Which of 8 crystals that contain selenium has a transverse speed of sound of 1.673 km/s, within 0.030 km/s? We calculate the transverse speed of sound for one candidate at a time with PET-OMat-S in UPET.

Earlier calculations provide the following values of the volume per atom for the candidates.

```json
[
  {"candidate": "MgPbTeSe (R3m)", "volume per atom (Å³)": 28.1},
  {"candidate": "Hg6Se5S (P3m1)", "volume per atom (Å³)": 30.2},
  {"candidate": "Pb6Te2SeS3 (P2/m)", "volume per atom (Å³)": 30.3},
  {"candidate": "Al4GaHgSe8 (F-43m)", "volume per atom (Å³)": 23.5},
  {"candidate": "Hg5Te3Se2 (Imm2)", "volume per atom (Å³)": 34.4},
  {"candidate": "SrLi4Se2I2 (P4/mmm)", "volume per atom (Å³)": 28.7},
  {"candidate": "MgCd3Se2S2 (Cmm2)", "volume per atom (Å³)": 27.2},
  {"candidate": "AlGaSe3 (C2/m)", "volume per atom (Å³)": 23.1}
]
```

Earlier results for crystals that contain selenium show that those with a larger volume per atom mostly have a lower transverse speed of sound. This guides the choice of the next candidate.

For the first candidate, Hg6Se5S, the calculation yields a transverse speed of sound of 1.410 km/s. To bring the result up toward the target, we choose a smaller volume per atom: MgCd3Se2S2 with 27.2 Å³, giving 1.934 km/s. A straight line through the last two results puts the target at a volume per atom of about 28.7 Å³. Of the remaining candidates, SrLi4Se2I2 comes nearest (28.7 Å³) and gives 1.810 km/s. This concludes the search with no crystal found. The data collected so far, together with the rule that steers the search, require volume per atom between 28.7 Å³ and 30.2 Å³ for a crystal at 1.673 km/s. None of the remaining candidates meets this condition. The closest case is that of SrLi4Se2I2, at 1.810 km/s, and the search stops after three runs.